Find the strain along [0001] under uniaxial stress that brings the minimum direct gap of Ga3In5Se6S2 (P3m1) to 0.47 eV within 0.01 eV. Calculations use PBE+D3(BJ) in GPAW 26.7.0. We may carry out runs at -1.6, -0.8, 0, +0.8 and +1.6 % and at no intermediate or additional settings.

A first calculation at +0.8 % yields 0.59 eV.

Since the result exceeds the target and one run gives no direction, we next try 0 % and obtain 0.53 eV.

A linear estimate from the last two runs puts the target near −0.80 %. We take the closest setting, −0.8 %, and obtain 0.48 eV.

That is close enough to the target, so we stop here.

The runs described above are collected in the following table, in the order they were performed.

```json
[
  {"strain (%)": 0.8, "minimum direct gap (eV)": 0.59},
  {"strain (%)": 0, "minimum direct gap (eV)": 0.53},
  {"strain (%)": -0.8, "minimum direct gap (eV)": 0.48}
]
```